Which share of Hf replaced by Nb brings the mean nearest-neighbour distance of HfS2 (single layer) to 2.58 Å? We accept results within 0.01 Å. Each run is done with GPAW at the PBE level. Runs can be done at 0, 25, 50, 75 and 100 % and nowhere else. Any answer has to come from one of these settings.

The first run, at 75 %, gives 2.49 Å. The result lies below the target. A second run at 100 % should show the direction. It gives 2.48 Å. The direction was wrong. The next run is at 25 %, on the other side, and it gives 2.52 Å. The direction was right, but the step was too small. The next run is at 0 %, and it gives 2.58 Å. This matches 2.58 Å within the tolerance. No further runs are needed.